The aim here is to find the share of P replaced by As at which the density of InP (zinc blende) reaches 4.91 g/cm³ within 0.04 g/cm³, using r2SCAN calculations in the unnamed code. Runs are available at 0, 25, 50, 75 and 100 % and at no other settings, which means the setting in question can only be one of these.

The initial run is made at 100 % and gives 5.53 g/cm³. With the first run placed at an extreme setting and its result too high, the remaining choices all lay on one side of it. The search therefore continued with 75 %, and the result there was 5.34 g/cm³.

Drawing a straight line through the two most recent points puts the target at roughly 18 %, and the run at 25 %, the nearest available setting, yields 4.93 g/cm³. The result is within the tolerance of the target, which concludes the search.